Search for the number of layers that brings the minimum direct gap of SnSeS (P3m1) to 1.697 eV, within 0.020 eV. The values are calculated with r2SCAN+D3(BJ) in VASP. A relaxation with PBE+D3(BJ) preceded these calculations. The calculations can be done at 1, 2, 3 and 4 layers and at no other setting.

At 3 layers, the first run gives 1.378 eV. This is too low. One run does not show the direction. A second run at 2 layers gives 1.474 eV. The value moved toward the target but did not reach it. A run further on, at 1 layer, gives 1.694 eV. The result is close enough to the target 1.697 eV. No further run is needed.